This search covers 15 films with (100) faces that contain selenium. The target is an electron affinity of 4.61 eV, within 0.06 eV. We run HSE06@PBE in GPAW for one candidate at a time. The structures used here come from an earlier relaxation with PBE, which is another method.

Earlier calculations give the band gap of each candidate. The table lists them.

| candidate | crystal structure | film | band gap (eV) |
|---|---|---|---|
| Zn4CdSe4S(100) | Imm2 | 4.1 Å | 3.26 |
| Cs2SeC2SN2(100) | – | 8 Å, Se at the surface | 4.70 |
| GeSe2(100) | Fdd2 | 12.7 Å | 1.84 |
| Bi2Se3(100) | Pnma | 5.8 Å | 1.57 |
| Pb3TeSe2(100) | Immm | 8.9 Å | 1.28 |
| In2Se3(100) | Imm2 | 6.2 Å | 2.30 |
| Al2SeS(100) | Pmn2_1 | 7.5 Å | 2.01 |
| GaPSe4(100) | I-4 | 9.0 Å | 2.10 |
| GaTlTeSe(100) | P4/mbm | 12.7 Å | 1.06 |
| Pd3Pt3Se2S4(100) | – | 9 Å, Se at the surface | 0.86 |
| Pb2SeS(100) | Pmmn | 8.6 Å | 1.86 |
| Ge4Se5S3(100) | C2 | 10.2 Å | 2.15 |
| In2SeS(100) | Pmn2_1 | 8.2 Å | 2.05 |
| ZnCd2Se3(100) | I-4m2 | 4.3 Å | 2.76 |
| Te5Se(100) | P2 | 5.8 Å | 1.10 |

This rule holds for films with (100) faces that contain selenium in earlier results: if the band gap is larger, the electron affinity is mostly smaller. It guides the search.

First we calculate In2SeS(100). Its electron affinity is 4.23 eV. The value is below the target. So the next crystal should have a smaller band gap. Bi2Se3(100) has 1.57 eV, and it gives 4.30 eV. The result is too low. Next comes a crystal with a smaller band gap. We take Pb3TeSe2(100) (1.28 eV) and get 3.62 eV. With Pb3TeSe2(100), we are further from the target than before. The rule of thumb is not exact, and the band gap is not the whole story. We continue. Since the result is too low, Pd3Pt3Se2S4(100) is chosen next for its smaller band gap of 0.86 eV, and it gives 5.18 eV. A straight line through the last two results reaches the target at a band gap of about 1.01 eV. The nearest remaining candidate is GaTlTeSe(100), with 1.06 eV. We get 4.72 eV. This is too high. So we pick a crystal with a larger band gap: Te5Se(100), with 1.10 eV. It gives 4.64 eV. This matches the target of 4.61 eV. The search ends here.